The aim is to find the biaxial strain in the (0001) plane at which GaGe2SbTe5 (P3m1) has a volume per atom of 28.340 Å³, within 0.050 Å³. Each run is a PBE+rVV10L calculation in VASP 6.6.1. The available settings are -2, -1, 0, +1 and +2 %, and no others can be run.

A first run at −2 % gives 27.813 Å³. The current result is too low, and stretching a crystal usually gives it more volume. The search therefore continues with 0 %, which gives 28.345 Å³. This result is close enough to the target, so no further run is needed. If one interpolates between the runs, exactly 28.340 Å³ falls at about −0.02 %.